A value of the strain along [0001] under uniaxial stress is sought for which Cd5Se2S3 (R3m) has a volume per atom of 26.604 Å³, within 0.010 Å³. The volume per atom is calculated with PET-MAD-S 1.6 using UPET. Runs are limited to the following settings: -0.75, 0, +0.75 and +1.5 %.

A first calculation is made at 0 %, with the result 26.681 Å³.

Because stretching a crystal usually gives it more volume, a value that is too high indicates on which side the search should continue. Accordingly, −0.75 % is tried next, and 26.610 Å³ is obtained.

The result agrees with the target, 26.604 Å³, to within the tolerance. The search is therefore stopped.